Among 12 crystals that contain magnesium, we want one whose isotopically pure lattice thermal conductivity at 300 K comes to 13 W/(m K), within 1 W/(m K). The calculations use r2SCAN in the unnamed code, one candidate at a time.

We already have the mean atomic mass for all candidates, as listed here:

```
candidate,mean atomic mass (u)
MgHgSe2 (I-42d),95.7
Mg2ZnCdO4 (P3m1),36.3
MgAg2SnSe4 (I-42m),84.3
MgTe (P4_2/mnm),76.0
MgZnCd2O4 (Amm2),47.3
MgHfO3 (R3c),50.2
MgZnS2 (Pmc2_1),38.5
Mg2Cd2TeS3 (R3m),62.2
MgZn3S4 (P3m1),43.6
Mg3ZnSi2O8 (R-3m),23.0
Mg2ZnCdSe4 (P3m1),67.8
Mg2Zn2CdSe5 (I-4m2),68.7
```

Earlier results tell us something useful about crystals that contain magnesium: when the mean atomic mass is higher, the isotopically pure lattice thermal conductivity at 300 K is mostly lower. This guides which candidate we pick. First we calculate MgZnS2 and get an isotopically pure lattice thermal conductivity at 300 K of 15 W/(m K). The value is above the target. We move to a higher mean atomic mass and pick MgZn3S4, with 43.6 u, which gives 19 W/(m K). Here the rule of thumb fails, since MgZn3S4 gives a value further from the target. The mean atomic mass is not all that matters, so we keep searching. To bring the value down, we go to a crystal with a higher mean atomic mass: Mg2Cd2TeS3, at 62.2 u. This gives 5 W/(m K). The linear estimate from the last two results is a mean atomic mass of about 51.6 u. Among those left, MgHfO3 is nearest at 50.2 u, and its result is 12 W/(m K). So this is the crystal we were looking for, and the search stops here after four runs.